### Searching crystals that contain aluminium for a target maximum zone-centre phonon frequency without LO shift

Among 15 crystals that contain aluminium, which one has a maximum zone-centre phonon frequency without LO shift of 278.0 cm⁻¹, within 20.0 cm⁻¹? We calculate the maximum zone-centre phonon frequency without LO shift one candidate at a time with PET-OMat-S in UPET. Here is the mean nearest-neighbour distance for each candidate, taken from earlier calculations:

```
candidate	structure	mean nearest-neighbour distance (Å)
BaHfAl2O6	R3	2.0022
AlInCu2Au2	P-6m2	2.6253
AlCd7	P4/mmm	3.1129
TiAl6Mo	C2/m	2.6899
AlPbAsSe	P4/mmm	2.8578
Al3CoAu	P3m1	2.4853
AlB3SbN3	Cm	1.6828
KLaAl8	C2/m	2.7893
AlCuAg2	I-4m2	2.7483
AlB3P4	P-43m	2.0650
AlInCo2Cu2	P-6m2	2.4351
HfAlCu2	P4mm	2.6060
Al2B2AsP3	Amm2	2.1410
Ta2AlCu	Pmmm	2.7757
HfCrAlC	P6_3mc	2.2411
```

So, going by earlier results for crystals that contain aluminium, a larger mean nearest-neighbour distance mostly means a lower maximum zone-centre phonon frequency without LO shift, and that is how the candidate is chosen.

Our first pick is AlInCo2Cu2. It comes out at 299.0 cm⁻¹. The result is too high, so a crystal with a larger mean nearest-neighbour distance comes next: Al3CoAu, with a mean nearest-neighbour distance of 2.4853 Å. It gives 351.8 cm⁻¹. That went the wrong way: Al3CoAu takes us further from the target, which shows the mean nearest-neighbour distance alone doesn't decide it. We keep going. We're above the target, so we pick AlInCu2Au2, whose mean nearest-neighbour distance of 2.6253 Å is larger. That gives 223.9 cm⁻¹. Drawing a straight line through the last two points, the target should sit near a mean nearest-neighbour distance of 2.5661 Å. The closest remaining candidate is HfAlCu2, at 2.6060 Å, which gives 277.7 cm⁻¹. So this is the crystal we were looking for.